Among 12 crystals that contain silicon, which one has an effective hole mass of 1.853 mₑ, to within 0.100 mₑ? Each candidate is calculated in turn with r2SCAN, using the unnamed code. For each candidate the band gap is known from earlier work, and the values are shown below.

| candidate | band gap (eV) |
|---|---|
| ZnCu2SiSe2S2 (C2) | 1.24 |
| Si2SnCO8 (Cmmm) | 2.60 |
| SiGeSnPbO8 (Imm2) | 1.21 |
| Ti2Pt2SiGe (P-4m2) | 1.07 |
| Al4Ga4Si3GeO20 (P1) | 4.47 |
| Si2Ge3Sn (Cc) | 0.72 |
| Si5Ge6Sn (C2) | 0.70 |
| HfSi2SnO8 (Cmmm) | 3.63 |
| TiSiC2 (P6_3mc) | 1.20 |
| SiGe5 (Imm2) | 0.65 |
| SiGeSn2O8 (I-4m2) | 2.52 |
| CuSiAsS (R3m) | 0.39 |

Among crystals that contain silicon, a larger band gap has mostly gone with a larger effective hole mass in earlier results. This helps us decide which candidate to try.

For Ti2Pt2SiGe, the first candidate, the calculated effective hole mass is 0.655 mₑ.

Too low. A larger band gap should help, so Si2SnCO8 is next, with a band gap of 2.60 eV. It gives 1.811 mₑ.

This crystal meets the requirement, so no further candidates need to be checked.